Among 10 crystals of space group Fm-3m that contain tin, a crystal with an elastic constant C11 within 10 GPa of 132 GPa is sought. Each candidate is calculated in turn with PET-MAD-S 1.6, using UPET. Values of the volume per atom for all candidates were available from earlier calculations and are collected below.

| candidate | volume per atom (Å³) |
|---|---|
| InSn3 | 26.556 |
| Cs2SnPbCl6 | 35.488 |
| K2SnI6 | 42.594 |
| Au7Sn | 18.411 |
| Cs2SnI6 | 44.926 |
| In2SnF6 | 18.041 |
| BaSrSn6 | 29.725 |
| Cs2SnF6 | 21.286 |
| Pt7Sn | 15.837 |
| Rh7Sn | 14.311 |

Earlier results for crystals of space group Fm-3m that contain tin show that those with a larger volume per atom mostly have a lower elastic constant C11. This trend guides the choice of candidates.

A first calculation for Cs2SnF6 gives 44 GPa. Being below the target, this calls for a smaller volume per atom. Rh7Sn, at 14.311 Å³, gives 332 GPa. Joining the last two results by a straight line gives about 19.155 Å³ as the volume per atom for the target. Au7Sn, with 18.411 Å³, is nearest among those left and gives 131 GPa. This crystal meets the target of 132 GPa within the tolerance, and the search stops.